# Searching crystals of space group Cm for a wanted band gap

Which of 12 crystals of space group Cm has a band gap of 2.36 eV, within 0.07 eV? I calculated the band gap for one candidate at a time, using RPBE in GPAW 26.7.0. The geometries come from a prior relaxation with PBEsol. The table gives the known mean atomic mass of each candidate.

```
candidate      mean atomic mass (u)
Al2In4Sb2AsP3                  77.1
AlGaIn2Se6                     80.0
MnZnS2                         46.1
HfTiTaVSi8                     56.9
AlGaIn2O6                      42.2
AlGaIn2S6                      51.9
Hf2TiVSi8                      56.7
Mn2MoSiO7                      31.4
AlBN2                          16.5
MnCdTe2                       105.6
YAl2Ga4InN8                    40.5
Al3Ga5As4P4                    53.3
```

Earlier results for crystals of space group Cm show that those with a higher mean atomic mass mostly have a smaller band gap. I used this to choose the candidates.

MnZnS2 comes first. The calculation gives 1.19 eV. The value is too low, so a lower mean atomic mass is needed. AlBN2, at 16.5 u, gives 2.34 eV. This is the crystal in question. The search is finished after two runs.